The search covers 15 crystals of space group P4/mmm, with a target bulk modulus of 64.10 GPa and a tolerance of 6.00 GPa. Calculations are made with MACE-MPA-0 in MACE 0.3.16, one candidate at a time.

Values of volume per atom already calculated for the candidates are collected in the following table.

```
candidate,volume per atom (Å³)
Ta4Co2WMo,15.618
TiNbCo6,11.924
TaCo6Mo,11.893
BaSr2Ta3O9,13.626
Zn2AlNi3,12.116
TaCrC2,10.010
LaLuAl2O6,10.472
V8CN,12.454
HfZn5Ni,16.024
Fe4Co4CN,10.439
AlGaRu2,13.815
Mg2CdSnS4,20.762
SrEuTi2O6,12.268
NbWGe4,15.983
BaHfGa2O6,11.728
```

In choosing among the candidates, use is made of the observation that, for crystals of space group P4/mmm, a larger volume per atom mostly goes with a lower bulk modulus.

BaHfGa2O6 is calculated first, giving 164.54 GPa. The result is too high. HfZn5Ni, whose volume per atom is larger at 16.024 Å³, follows and gives 96.95 GPa. This is too high, so a crystal with a larger volume per atom is taken next: Mg2CdSnS4, with 20.762 Å³. It gives 62.69 GPa. This crystal is therefore the one that was sought, and the search ends.